Here, 9 crystals of space group Imm2 are candidates for a longitudinal speed of sound of 4.148 km/s, with a tolerance of 0.200 km/s. Their longitudinal speeds of sound are calculated singly with PBEsol, run in the unnamed code, until one fits. The following table gives the volume per atom for every candidate, taken from earlier calculations.

\begin{tabular}{lr}
\hline
candidate & volume per atom (Å³) \\
\hline
ScGa2N3 & 12.29 \\
MgZn4O5 & 11.79 \\
Li3Co4Ni2Ge3 & 10.64 \\
MgCdHg3Te5 & 34.21 \\
Zr3Ge3N8 & 12.13 \\
Al2Ga2InN5 & 11.74 \\
In5Sb2As3 & 30.63 \\
ZrTiVN3 & 9.93 \\
In3AsP2 & 26.28 \\
\hline
\end{tabular}

For crystals of space group Imm2, earlier work suggests a general tendency: where the volume per atom is larger, the longitudinal speed of sound is mostly lower. The search makes use of this. The first calculation, for Zr3Ge3N8, yields 6.783 km/s. Too high, then. Moving to a larger volume per atom leads to In3AsP2 (26.28 Å³), for which the calculation returns 4.517 km/s. A linear estimate from the last two results gives a volume per atom of about 28.58 Å³. In5Sb2As3 is nearest among those left. Its volume per atom is 30.63 Å³, and it gives 3.791 km/s. No crystal emerged from this search. According to the results and the rule that steered it, the crystal in question ought to have a volume per atom of between 26.28 Å³ and 30.63 Å³, but none of the candidates still untried lies there. The nearest value, 3.791 km/s, belonged to In5Sb2As3.